### Hunting through point defects in crystals that contain gallium for a target substitution energy

Among 11 point defects in crystals that contain gallium, I looked for a substitution energy of 0.740 eV to within 0.080 eV, calculating one candidate at a time with PET-OMAD-S in UPET 0.3.1. For each candidate, the change in volume per atom is known from earlier calculations. Here are the values.

| candidate | crystal structure | defect | change in volume (%) |
|---|---|---|---|
| Ga4PN3 | P-43m | C-doped, cell of 32 atoms | 0.5 |
| Ga2In2AsP3 | R3m | Si-doped, cell of 32 atoms | 0.3 |
| GaInCuAgSe4 | I-4 | Zn-doped, cell of 32 atoms | −1.8 |
| BaGa2 | P4/nmm | Cd-doped, cell of 24 atoms | 1.6 |
| Al4Ga4Sb5As3 | Cm | Sn-doped, cell of 32 atoms | 1.5 |
| Ga4SiPb | R3m | As-doped, cell of 24 atoms | −3.0 |
| AlGaIn2Sb4 | P-4m2 | Si-doped, cell of 32 atoms | −0.3 |
| Al3GaBiAs3 | R3m | Zn-doped, cell of 32 atoms | −0.3 |
| Al2GaInN4 | R3m | Sc-doped, cell of 32 atoms | −0.8 |
| LiGaAg2 | Heusler | Hg-doped, cell of 32 atoms | 1.6 |
| GaBi | zinc blende | S-doped, cell of 32 atoms | −1.9 |

Earlier results for point defects in crystals that contain gallium show that those with a larger change in volume per atom mostly have a higher substitution energy, and I used this to guide my choice.

First up is As-doped Ga4SiPb, with a substitution energy of −0.367 eV. Falling short of the target, I turned to a crystal with a larger change in volume per atom, S-doped GaBi at −1.9 %. It gives −0.713 eV. Against the rule of thumb, the result for S-doped GaBi drifted away from the target. The change in volume per atom alone does not decide, and I went on. Since the value is too low, I chose Si-doped AlGaIn2Sb4, with a change in volume per atom of −0.3 %, which is larger. The result is 0.780 eV. This is the crystal I was looking for, and the search ends after three runs.